**Matching a desired elastic constant C11 among crystals of space group P4/mmm that contain mercury**

This search aims to find which of 9 crystals of space group P4/mmm that contain mercury reaches an elastic constant C11 of 152.0 GPa, to within 4.0 GPa. The calculations use PBE in VASP 6.6.1, one crystal after another. Each candidate's volume per atom has been calculated before, and those values are collected below.

| candidate | volume per atom (Å³) |
|---|---|
| GaNi3Hg2 | 14.7 |
| CdHgS2 | 21.3 |
| Ni2HgSi | 13.6 |
| LiHgO | 13.9 |
| MgHgS2 | 20.1 |
| CsHgIBr2 | 39.5 |
| Ba2ZnHgO4 | 19.3 |
| Zr4CuHg | 21.0 |
| AgHgO | 18.8 |

Past results for crystals of space group P4/mmm that contain mercury suggest that a larger volume per atom mostly comes with a lower elastic constant C11. The search leans on that tendency when picking candidates.

For MgHgS2, the first crystal tried, the result is 116.0 GPa. Since the value is below the target, the search moves to a crystal with a smaller volume per atom, namely GaNi3Hg2 (14.7 Å³), which gives 148.9 GPa. This result is close enough to the target of 152.0 GPa, which makes this crystal the one sought.